Among 11 crystals of four elements, which one reaches an effective electron mass of 0.41 mₑ, within 0.02 mₑ? We calculate the effective electron mass with r2SCAN in the unnamed plane-wave code, candidate by candidate.

For each candidate, earlier calculations provide the band gap. These values are collected below.

```json
[
  {"candidate": "Na4Mg4Sb3P (Cm)", "band gap (eV)": 0.96},
  {"candidate": "ScAlGa4N6 (Cm)", "band gap (eV)": 2.84},
  {"candidate": "Cd6TeSe2S3 (Cm)", "band gap (eV)": 0.95},
  {"candidate": "NaLi3PbO4 (P-1)", "band gap (eV)": 1.93},
  {"candidate": "ScZn4InO7 (P6_3/mmc)", "band gap (eV)": 1.78},
  {"candidate": "Sr2MgTeO6 (Fm-3m)", "band gap (eV)": 3.44},
  {"candidate": "NaScZn4P4 (P2/m)", "band gap (eV)": 0.31},
  {"candidate": "Zn2Cd2SeS3 (R3m)", "band gap (eV)": 1.62},
  {"candidate": "ScAl2Cu3O6 (C2/m)", "band gap (eV)": 2.38},
  {"candidate": "YCuSeO (P4/nmm)", "band gap (eV)": 1.77},
  {"candidate": "LuScSi2O7 (C2)", "band gap (eV)": 5.27}
]
```

Earlier results on crystals of four elements help here. Where the band gap is larger, the effective electron mass is mostly larger. The next candidate is chosen on this basis.

The search begins with LuScSi2O7, which gives 2.17 mₑ. Above the target, so we move to a smaller band gap. Na4Mg4Sb3P (0.96 eV) yields 0.16 mₑ. Drawing a straight line through the last two results gives about 1.50 eV for the band gap. Of those left, Zn2Cd2SeS3 (1.62 eV) is nearest: 0.16 mₑ. The last result is too low. So the next candidate has a larger band gap: ScAl2Cu3O6, at 2.38 eV. It gives 0.70 mₑ. Linear estimate from the last two results: band gap about 1.97 eV. Closest remaining candidate NaLi3PbO4 (1.93 eV) gives 0.40 mₑ. This is the crystal we wanted. No further candidates are needed.